**Finding a crystal with a specified band gap among films that contain oxygen**

A band gap of 3.506 eV, with a tolerance of 0.050 eV, is to be found among 10 films that contain oxygen. Each candidate is calculated separately with HSE06 in the unnamed code.

Earlier calculations provide mean nearest-neighbour distance for all candidates, as summarised below.

```
candidate,crystal structure,film,mean nearest-neighbour distance (Å)
SnO2(110),Pbcn,3.7 Å,1.96
NiWO4(010),P2/c,5.6 Å,1.80
ZnGeO3(10-11),R-3,16.5 Å,1.85
MgNiO3(0001),R-3,9.0 Å,1.86
ScVO4(001),I4_1/a,10.6 Å,1.77
Ba4P2O(110),Cmce,16.2 Å,2.81
GaBiO3(001),Pcca,9.9 Å,1.89
Ca2Ge3O8(110),C2/m,5.1 Å,1.83
SrNiO3(10-10),P6_3mc,4.6 Å,1.98
MgVO3(110),Cmcm,18.6 Å,1.79
```

Previous results on films that contain oxygen were used as a guide. For these, a larger mean nearest-neighbour distance has mostly been accompanied by a smaller band gap.

1. The search begins with MgNiO3(0001). Its band gap comes out as 3.306 eV.
2. To bring the result up, MgVO3(110) was tried, having a smaller mean nearest-neighbour distance of 1.79 Å. It gives 3.507 eV.

The result lies within tolerance, so this is the crystal being searched for.